**Finding a crystal with a target density among crystals with the cubic Laves structure that contain iron**

Which of 10 crystals with the cubic Laves structure that contain iron has a density of 8.025 g/cm³, within 0.200 g/cm³? We answer this by calculating the density with PBEsol in VASP, one candidate after the other. We already have the mean atomic mass for all candidates, as listed here.

```
candidate  mean atomic mass (u)
GdFe2                        90
HfFe2                        97
YFe2                         67
AlFe2                        46
TaFe2                        98
Fe2Ni                        57
LuFe2                        96
ZrFe2                        68
ScFe2                        52
NbFe2                        68
```

The search is guided by a trend seen in earlier results for crystals with the cubic Laves structure that contain iron. Those with a higher mean atomic mass mostly also have a higher density.

The first candidate is ScFe2, and its density comes out as 6.501 g/cm³. That is too low, so the next candidate has a higher mean atomic mass: YFe2, with 67 u. It gives 7.380 g/cm³. Since the value is too low, we pick ZrFe2, whose mean atomic mass is higher at 68 u. The calculation gives 8.136 g/cm³. We have found a match in ZrFe2, at 8.136 g/cm³, after three runs.